Which of 11 yttrium-doped crystals that contain oxygen has a change in volume per atom of 3.065 %, within 0.200 %, was determined by calculating the change in volume per atom of the candidates one by one with MACE-MPA-0 in MACE. Below, the distance to the site's neighbours known from earlier calculations is tabulated for each of the candidates.

| candidate | crystal structure | defect | mean distance to neighbours (Å) |
|---|---|---|---|
| Ba5Ta4O15 | P-3m1 | Y-doped, cell of 24 atoms | 2.8032 |
| ZrSiO4 | I4_1/amd | Y-doped, cell of 48 atoms | 2.3384 |
| LuPO4 | I4_1/amd | Y-doped, cell of 36 atoms | 2.3452 |
| CaCuO2 | P4/mmm | Y-doped, cell of 32 atoms | 2.4385 |
| KSrVO4 | Pnma | Y-doped, cell of 28 atoms | 2.5148 |
| SrSiO3 | cubic perovskite | Y-doped, cell of 40 atoms | 2.5457 |
| ScAl2InO6 | R3 | Y-doped, cell of 40 atoms | 2.2981 |
| MgZn2O3 | Cm | Y-doped, cell of 36 atoms | 2.1677 |
| Hf3TiO8 | P-43m | Y-doped, cell of 48 atoms | 2.1494 |
| ScSbO4 | Cmmm | Y-doped, cell of 24 atoms | 2.2310 |
| LaMg2TaO6 | R-3 | Y-doped, cell of 40 atoms | 2.3197 |

Earlier results for yttrium-doped crystals that contain oxygen show that those with a larger distance to the site's neighbours mostly have a smaller change in volume per atom. This trend was used to guide the choice of candidates.

The search was started with Y-doped KSrVO4, giving 0.122 %. A crystal with a smaller distance to the site's neighbours was required, since the result was too low. For Y-doped MgZn2O3, with 2.1677 Å, the calculation yielded 3.150 %. This crystal matches the target of 3.065 % within the tolerance and was accordingly taken as the result of the search.